Determination of the biaxial strain in the (100) plane at which GeSn3O8 (Immm) attains a specified volume per atom

Calculations with r2SCAN in VASP are carried out at several values of the biaxial strain in the (100) plane until the volume per atom of GeSn3O8 (Immm) lies within 0.01 Å³ of 11.68 Å³. Runs can be performed only at 0, +0.5, +1 and +1.5 %.

The first calculation, at 0 %, yields 11.44 Å³. Given that stretching a crystal usually gives it more volume, a value that is too low points towards +1 %. The run at that setting gives 11.60 Å³.

The straight line through the two most recent results meets the target at about +1.50 %. The nearest possible setting is +1.5 %, and it gives 11.68 Å³. This falls within the tolerance of the target, so the search ends.